We ask at which isotropic strain the shortest interatomic distance of Mg2Ge (antifluorite) reaches 2.703 Å, within 0.007 Å, and answer with PBE calculations in the unnamed plane-wave code. Runs are available at -2.96, 0, +1.44 and +2.1 % and at no other setting.

Our first run uses 0 % and returns 2.780 Å. It is known that stretching the lattice lengthens the bonds. As the present result is too high, the search continues with -2.96 % and finds 2.698 Å. That meets the target of 2.703 Å within the tolerance, and the search stops after two runs. Interpolation between the calculated points gives about -2.780 % for exactly 2.703 Å.